At what thickness of a film with (110) faces does AlCo (CsCl type) attain a density of states near the Fermi level of 0.729 states/eV per atom, to within 0.010 states/eV per atom? Calculations with r2SCAN in the unnamed code are used to answer this. Within this study, a crystal can be evaluated at 6, 8, 10 and 12 Å only.

Starting at 8 Å, one obtains 0.597 states/eV per atom. The result lies below the target. To establish which way to proceed, the calculation is repeated at 6 Å, with the result 0.728 states/eV per atom. This value satisfies the tolerance, and the search therefore ends.